## Dependence of the volume per atom of Al2CdS4 (I-4) on pressure

For Al2CdS4 (I-4), the pressure is adjusted until the calculated volume per atom lies within 0.1 Å³ of 19.8 Å³. All runs use PBEsol in VASP. Calculations are available only at the following settings: 0, 2, 4 and 6 GPa.

At 2 GPa the calculation yields 21.1 Å³. It is known that pressure lowers the volume per atom. With the present value too high, the next run uses 4 GPa and gives 20.4 Å³.

Assuming a straight line through the last two results, the target lies near 5.7 GPa. The run is made at the closest available setting, 6 GPa, and gives 19.7 Å³. With this result the target of 19.8 Å³ is reached within the tolerance, and the search stops.